The target is a density of 17.50 g/cm³ for NbPt4W6Mo (Pm). A deviation of up to 0.02 g/cm³ is acceptable. We change the biaxial strain in the (010) plane and calculate with SevenNet-l3i5 in SevenNet. Only the following settings can be chosen for a run: -1, 0, +1 and +2 %.

Let us start with 0 %. The result is 17.83 g/cm³. The current value is too high. Here the physics helps, since stretching a crystal usually lowers its density. The next setting is therefore +2 %. It gives 17.51 g/cm³. We have hit the target within the tolerance. The search is over.